Screening crystals of two elements for a target Young's modulus

Which of 8 crystals of two elements has a Young's modulus of 38.38 GPa, within 3.00 GPa, is determined by calculating the Young's modulus of one candidate at a time with PBEsol+D3 in SIESTA 5.4.2. The candidates and their mean nearest-neighbour distance, known from earlier calculations, are as follows.

| candidate | structure | mean nearest-neighbour distance (Å) |
|---|---|---|
| MgTe | wurtzite | 2.7741 |
| BP | zinc blende | 1.9651 |
| MgI2 | CdI2 type | 2.9180 |
| MgO | zinc blende | 1.9878 |
| ZnO | P4_2/mnm | 1.9297 |
| ZnO | wurtzite | 1.9627 |
| InSb | zinc blende | 2.8191 |
| GaAs | zinc blende | 2.4518 |

Within crystals of two elements, earlier results associate a larger mean nearest-neighbour distance mostly with a lower Young's modulus, which guides the choice.

1. For the first candidate, ZnO (wurtzite), the Young's modulus comes out as 117.36 GPa.
2. Since the value exceeds the target, the search moves to a larger mean nearest-neighbour distance and takes GaAs (2.4518 Å). Its result is 106.75 GPa.
3. With the value too high, the next choice is MgTe, whose mean nearest-neighbour distance of 2.7741 Å is larger. The calculation gives 28.35 GPa.

The search ends without a match. Given the results so far and the rule that guided the search, the wanted crystal should have a mean nearest-neighbour distance between 2.4518 Å and 2.7741 Å, yet none of the untried candidates falls in that interval. The closest result was that of MgTe, at 28.35 GPa.